Tuning the volume per atom of Y3NbO7 (Cmmm) by pressure

For Y3NbO7 (Cmmm), we seek the pressure giving a volume per atom of 13.27 Å³, with a tolerance of 0.07 Å³, from PBE calculations carried out in VASP. Calculations are available only at 0, 5, 10 and 20 GPa.

A first run at 0 GPa returns 13.65 Å³. It is known that pressure lowers the volume per atom. As the result was too high, the search moved to 10 GPa and obtained 12.85 Å³. A straight line through the two most recent points meets the target near 4.8 GPa. The run at 5 GPa, the nearest possible setting, yields 13.22 Å³. With this, the search for 13.27 Å³ is complete after three runs.